The task: find the strain along [001] under uniaxial stress at which SnO2 (rutile) has a minimum direct gap of 0.686 eV, within 0.020 eV. We calculate with PBEsol in VASP 6.6.1. Here the calculation accepts only a few settings, namely -3, -1.5, 0, +1.5 and +3 %.

We start with 0 % and obtain 0.876 eV.

Too high. With only one run we lack a direction, so we calculate at +1.5 % and find 0.773 eV.

We fit a straight line to the last two runs and read off about +2.8 %. The run at +3 %, nearest to that, gives 0.674 eV.

This is within the tolerance, so the search stops here.